**Finding the biaxial strain in the (100) plane that gives Mo4Se3S5 (Cm) a chosen mean nearest-neighbour distance**

At which biaxial strain in the (100) plane does the mean nearest-neighbour distance of Mo4Se3S5 (Cm) come to 2.406 Å, within 0.001 Å? The following runs with r2SCAN+D3(BJ) in VASP 6.6.1 settle this. Only the settings -3.6, -2.4, -1.2 and 0 % can be used for runs.

The search begins with a run at −1.2 %, which gives 2.421 Å.

So far the result is too high, and stretching a crystal usually moves its atoms apart. The search therefore moves to −2.4 %, on the side that corrects this, and obtains 2.413 Å.

Fitting a straight line to the last two runs places the target at about −3.4 %. We take −3.6 %, the nearest available setting, which yields 2.406 Å.

This meets the target within the tolerance, and the search is complete after three runs.